At which pressure does B2PN (Pmm2) reach an effective electron mass of 0.99 mₑ, within 0.01 mₑ? We answer that by running mBJ calculations in VASP. The geometries come from an earlier relaxation with rev-vdW-DF2. We can only run it at 0, 0.5, 1 and 1.5 GPa, so those are the settings to pick from.

The first run, at 0 GPa, gives 0.76 mₑ. Here the first run already used the outermost setting and landed too low. With only one side left to try, we take 1 GPa, and the result is 0.90 mₑ.

A straight line through the last two runs hits the target at about 1.64 GPa. The nearest setting we can use is 1.5 GPa, which gives 0.99 mₑ. That lands inside the tolerance around the target of 0.99 mₑ, so we stop.